### Searching crystals of space group Immm for a given volume per atom

The task: find, among 13 crystals of space group Immm, a crystal whose volume per atom is 13.946 Å³ within 0.500 Å³. We run PBEsol in Quantum ESPRESSO, one candidate at a time. For all candidates the mean atomic mass is known in advance:

| candidate | mean atomic mass (u) |
|---|---|
| Si3PbO8 | 34.95 |
| SiGe3O8 | 31.16 |
| K2PdSe2 | 68.51 |
| Zr2Ti2NbN5 | 44.11 |
| TaVSi2 | 72.02 |
| PdPt2 | 165.53 |
| K2Sr3La2O7 | 52.20 |
| LiSc3 | 35.45 |
| TiNbV2O8 | 30.89 |
| Si3GeO8 | 23.74 |
| Si3SnO8 | 27.58 |
| HfNb4N5 | 62.01 |
| TiVSi2 | 38.74 |

Earlier results for crystals of space group Immm show that those with a higher mean atomic mass mostly have a larger volume per atom. We use this to choose the next candidate.

First up is HfNb4N5, which gives 10.695 Å³. Too low, which points to a higher mean atomic mass. TaVSi2, at 72.02 u, gives 14.038 Å³. That is close enough to 13.946 Å³. This crystal is the answer, and the search took two runs.